Crystals that contain silicon screened by minimum direct gap

Which of 9 crystals that contain silicon had a minimum direct gap of 4.24 eV, to within 0.08 eV, was determined by calculating one candidate at a time with PBE+U in the unnamed plane-wave code.

Before the search, the volume per atom of each candidate was known from earlier calculations. The values were these.

| candidate | volume per atom (Å³) |
|---|---|
| Si2GeO6 (C222) | 14.9 |
| TiSiO4 (F-43m) | 21.0 |
| Zr2SiGeO8 (Cmm2) | 10.9 |
| SiGeO4 (F-43m) | 19.2 |
| SnSiO4 (F-43m) | 22.8 |
| Zr2TiSiO8 (Cmm2) | 11.1 |
| ZrSiO4 (F-43m) | 23.7 |
| Zr2HfSiO8 (Cmm2) | 11.7 |
| Si2SnO6 (C222) | 16.5 |

The choice of candidates followed earlier results for crystals that contain silicon, in which a larger volume per atom mostly came with a larger minimum direct gap. Si2GeO6 was calculated first and gave 4.52 eV. A result that high called for a smaller volume per atom. The next candidate, Zr2TiSiO8, with a volume per atom of 11.1 Å³, gave 2.35 eV. This was too low, so a crystal with a larger volume per atom came next: Zr2HfSiO8, with 11.7 Å³. It gave 2.57 eV. After three runs, the search was closed with no crystal found. The guiding rule and the earlier results placed the volume per atom of the wanted crystal between 11.7 Å³ and 14.9 Å³. No candidate left to try lay in this interval. The nearest value obtained was 4.52 eV, for Si2GeO6.